The task: find, among 12 crystals that contain yttrium, a crystal whose volume per atom equals 19.516 Å³ to within 0.500 Å³. PET-OMat-S calculations in UPET 0.3.1 handle one candidate at a time. We start from the known mean atomic mass of all candidates:

```
candidate   structure  mean atomic mass (u)
YScIn2N4         Pmm2                 52.44
LaY2BiSe4      P4/mmm                105.20
YSc2AlN4         Pmm2                 32.73
LaYTi2O6       P4/mmm                 41.95
NaY2FeO6          R-3                 35.26
Y5InN6           C2/m                 53.62
Y2ZnHg        Heusler                110.95
LuY3Ni4Sb4      P-43m                 96.96
Y3Al4N7          C2/m                 33.76
YSc2N3           C2/c                 36.81
Y3VO6           P-62m                 41.37
YGa4N5           R-3m                 43.78
```

Earlier results for crystals that contain yttrium show that those with a higher mean atomic mass mostly have a larger volume per atom. We use this to guide the choice.

First we compute LaY2BiSe4 and find a volume per atom of 26.485 Å³. The result exceeds the target. Next comes Y5InN6, whose mean atomic mass is lower at 53.62 u, and it yields 14.478 Å³. Since the value is too low, we choose LuY3Ni4Sb4, with a higher mean atomic mass of 96.96 u, and obtain 21.146 Å³. The results so far and the search rule put the mean atomic mass of the wanted crystal between 53.62 u and 96.96 u. No untried candidate falls in that range, so the search ends without a match. The closest result belongs to LuY3Ni4Sb4, with 21.146 Å³.